**Which of the crystals that contain germanium has the wanted minimum direct gap**

The question is which of these 13 crystals that contain germanium has a minimum direct gap of 3.559 eV, within 0.100 eV. The minimum direct gap is calculated with revPBE in PySCF 2.15.1, one candidate at a time. All geometries come from an earlier relaxation with PBEsol.

The table below gives the known mean atomic mass of each candidate.

```
candidate         structure  mean atomic mass (u)
GePbSeS              Pmn2_1                 97.72
Si5GeN8               F-43m                 23.22
CsGeCl3                 R3m                 62.38
SiGe                  P-6m2                 50.36
SiGe            zinc blende                 50.36
CsGeBr3                 R3m                 89.05
Si5Ge3                 Pmm2                 44.79
SiGe               wurtzite                 50.36
GeO2                 P3_221                 34.88
GeSiC2                P-4m2                 31.18
CsGeI3     cubic perovskite                117.25
Cs2GeCl6              Fm-3m                 61.24
CsGeI3                  R3m                117.25
```

In earlier results for crystals that contain germanium, the mean atomic mass and the minimum direct gap mostly move in opposite directions. A higher mean atomic mass therefore points to a smaller minimum direct gap, and that guides the choice.

I started with CsGeI3 (R3m) and got a minimum direct gap of 0.401 eV.

That is too low, so the next pick has a lower mean atomic mass: GeO2, with 34.88 u. It gives 3.547 eV.

After two runs, the target is met by GeO2 with 3.547 eV.